### Finding a crystal with a chosen change in volume per atom among point defects in crystals that contain titanium

Among 9 point defects in crystals that contain titanium, we search for one with a change in volume per atom of 1.16 % within 0.10 %, calculating each candidate separately with PBE+D3(BJ) in VASP.

The table below lists the distance to the site's neighbours of every candidate, taken from earlier calculations.

| candidate | crystal structure | defect | mean distance to neighbours (Å) |
|---|---|---|---|
| Ti2Se3S | P3m1 | Sc-doped, cell of 24 atoms | 2.64 |
| ZrHfTi2S8 | P2/m | V-doped, cell of 24 atoms | 2.40 |
| TiBr4 | C2/c | 12.5% S | 2.19 |
| TiSnSeS3 | P3m1 | Zr-doped, cell of 24 atoms | 2.56 |
| HfTiSn2S8 | P3m1 | In-doped, cell of 36 atoms | 2.60 |
| TiVS4 | P-3m1 | Al-doped, −2.4% biaxial strain in the (0001) plane, cell of 24 atoms | 2.35 |
| TiMoS4 | P-6m2 | Bi-doped, cell of 24 atoms | 3.03 |
| ZrTi2SnS8 | C2/m | 6.25% Cl | 2.68 |
| TiIN | Pmmn | Br-doped, cell of 24 atoms | 2.62 |

For point defects in crystals that contain titanium, earlier results show that a larger distance to the site's neighbours mostly goes with a larger change in volume per atom, and the choice of candidates followed this trend.

1. We start with Zr-doped TiSnSeS3, which gives a change in volume per atom of −0.05 %.
2. This is too low, so a crystal with a larger distance to the site's neighbours is next: Sc-doped Ti2Se3S, whose distance to the site's neighbours is 2.64 Å. It gives 1.18 %.

The result matches the target of 1.16 % within the tolerance, so this crystal is the one sought.